### How the pressure sets the mean nearest-neighbour distance of In2SbAs (P3m1)

Using VASP with AM05, we search for the pressure at which the mean nearest-neighbour distance of In2SbAs (P3m1) comes to 2.659 Å within 0.005 Å. The choice is restricted to the settings 0, 1.5, 3 and 4.5 GPa, since runs are possible at these values only.

The search begins at 3 GPa, with a result of 2.646 Å.

So far the value is too low. Since pressure usually brings the atoms closer together, the next run moves to the side that this points to, with 1.5 GPa, and gives 2.669 Å. The search ends without a setting that meets the tolerance. The target of 2.659 Å lies between the results for 1.5 GPa and 3 GPa, two neighbouring settings, but neither is close enough. The nearer of the two is 1.5 GPa, with 2.669 Å, and a straight line between the two results reaches the target at about 2.2 GPa.